### The biaxial strain in the (0001) plane at which AlInSn2O6 (R3) reaches the volume per atom I was after

Using PBEsol in VASP 6.6.1, I looked for the biaxial strain in the (0001) plane at which the volume per atom of AlInSn2O6 (R3) equals 12.208 Å³ to within 0.010 Å³. Only the following settings could be computed: -1, -0.5, 0, +0.5 and +1 %.

My first run, at +1 %, gives 12.444 Å³.

So far the value was too high. It is well established that stretching a crystal usually gives it more volume, so the next setting to try was 0 %, and it gave 12.325 Å³.

Drawing a straight line through the last two results, I expect the target near −0.98 %. I ran the closest available setting, −1 %, and got 12.209 Å³.

That is close enough to the target of 12.208 Å³, so the search ends after three runs.